### Finding the strain along [0001] under uniaxial stress that gives Ba2LaTaO6 (R-3) a chosen volume per atom

The question is which strain along [0001] under uniaxial stress brings the volume per atom of Ba2LaTaO6 (R-3) to 16.018 Å³ within 0.009 Å³. It is answered by runs with PET-OMAD-S in UPET 0.3.1. Results can be obtained at -2.25, -1.5, -0.75 and 0 % only.

The first run is at −2.25 % and gives 15.952 Å³.
So far the value is too low. It is known that stretching a crystal usually gives it more volume. This points to −1.5 % as the next setting. The result is 16.012 Å³.
This is within the tolerance of the target. The search ends with two runs in total.